### Selecting a crystal with a target Fermi velocity from crystals that contain chlorine

Calculations with PBEsol in GPAW are used to search 11 crystals that contain chlorine for one whose Fermi velocity comes to 1.54 ×10⁵ m/s, allowing a deviation of 0.20 ×10⁵ m/s, with one candidate calculated at a time.

For each of the candidates, the volume per atom is known from previous calculations, as summarised in the table that follows.

```
candidate	structure	volume per atom (Å³)
BaHfPCl	R3m	24.0
Mn2AsCl	P3m1	23.3
Au2AsCl	R3m	23.0
Au2BiCl	R3m	26.2
Hg2PCl	P3m1	28.0
LuYPCl	R3m	21.2
YZrHCl	R3m	19.0
SnPbSbCl	Amm2	29.0
Sn2NCl	P-4m2	20.9
Au2SbCl	R3m	25.5
Au2PCl	R3m	21.8
```

For crystals that contain chlorine, earlier results indicate that a larger volume per atom mostly comes with a higher Fermi velocity. This relation is used to direct the search.

1. For the first candidate, Hg2PCl, the result is 3.85 ×10⁵ m/s.
2. With the value too high, the next choice is BaHfPCl, which has a smaller volume per atom of 24.0 Å³ and gives 3.20 ×10⁵ m/s.
3. Since this is too high, a crystal with a smaller volume per atom is taken next: LuYPCl, with a volume per atom of 21.2 Å³, which gives 5.13 ×10⁵ m/s.
4. Against the rule of thumb, LuYPCl takes the value further from the target, so the volume per atom evidently does not decide the outcome on its own. The search goes on from here. Because the value exceeds the target, YZrHCl is tried next, since its volume per atom of 19.0 Å³ is smaller. It returns 1.52 ×10⁵ m/s.

The search therefore ends with this crystal, which matches the target of 1.54 ×10⁵ m/s after four runs.